The question was which of 8 crystals that contain nickel would reach a shear modulus of 96 GPa, to within 2 GPa. To answer it, the shear modulus was calculated for one candidate after another with LDA, using Quantum ESPRESSO 7.5. The table below lists the formation energy of each candidate, taken from earlier calculations.

| candidate | formation energy (eV/atom) |
|---|---|
| TiNiGe (half-Heusler) | -0.7759 |
| NiSi2 (fluorite) | -0.4527 |
| NiGe2 (fluorite) | -0.2311 |
| TiNiSi (half-Heusler) | -0.8439 |
| TaInNi2 (Heusler) | -0.2219 |
| TaNi2Pb (Heusler) | 0.1081 |
| ScNiAs (half-Heusler) | -1.0778 |
| NiMo3 (Cu3Au type) | 0.0885 |

Earlier results showed a trend for crystals that contain nickel: those with a higher formation energy mostly had a lower shear modulus. This guided which candidate was tried. The search began with TaInNi2. Its shear modulus came out as 63 GPa. To bring the value up, a candidate with a lower formation energy was needed. The choice was TiNiGe, at -0.7759 eV/atom, and its result was 96 GPa. This was the crystal that was being looked for, so the search ended.